Screening of crystals of space group R-3m for a target value of elastic constant C44

The aim is to identify which of 14 crystals of space group R-3m has an elastic constant C44 of 67.34 GPa, within 3.00 GPa. The elastic constant C44 is calculated for one candidate at a time with PET-MAD-S 1.6 in UPET.

Earlier calculations provide the volume per atom for every candidate, as shown below.

| candidate | volume per atom (Å³) |
|---|---|
| In4AuIr | 22.54 |
| MoGeO2 | 11.71 |
| Li4AgBr5 | 21.28 |
| NaAgCl2 | 21.89 |
| Ti5SiN8 | 10.46 |
| RbLuF4 | 16.31 |
| ZnPb3Te4 | 31.90 |
| LiAg4Sb2 | 20.36 |
| Sc4InN5 | 11.51 |
| Ba4CdHgSn2 | 37.70 |
| KSn2As2 | 28.14 |
| ZnPb3S4 | 23.77 |
| ZnPb3Se4 | 26.54 |
| Hg2AsI | 27.73 |

For crystals of space group R-3m, earlier results indicate that the elastic constant C44 is mostly lower where the volume per atom is larger. The candidates are chosen on this basis.

1. A first calculation for LiAg4Sb2 gave an elastic constant C44 of 4.12 GPa.
2. Being below the target, the result points to a smaller volume per atom. For Ti5SiN8 (volume per atom 10.46 Å³), the calculation gave 81.78 GPa.
3. A linear estimate from the last two points places the target near a volume per atom of 12.30 Å³. The closest remaining candidate is MoGeO2, at 11.71 Å³, which yielded 68.66 GPa.

The value falls within the tolerance, so the search was stopped at this crystal.